To establish the strain along [110] under uniaxial stress at which the minimum direct gap of BeO (P4_2/mnm) equaled 10.58 eV to within 0.01 eV, a series of MN15 calculations was run in VASP 6.6.1. Only the settings -2, -1, 0, +1 and +2 % were available for the calculations.

A first calculation was performed at 0 % and yielded 10.75 eV. As the value lay above the target and its dependence on the setting was not yet known, a second point at -2 % was calculated. It gave 10.80 eV.

Since the last change led away from the target, we reversed the direction to +1 % and obtained 10.68 eV. Continuing in the same direction beyond the last setting, a run at +2 % gave 10.59 eV. This met the target of 10.58 eV within the tolerance, completing the search after four runs.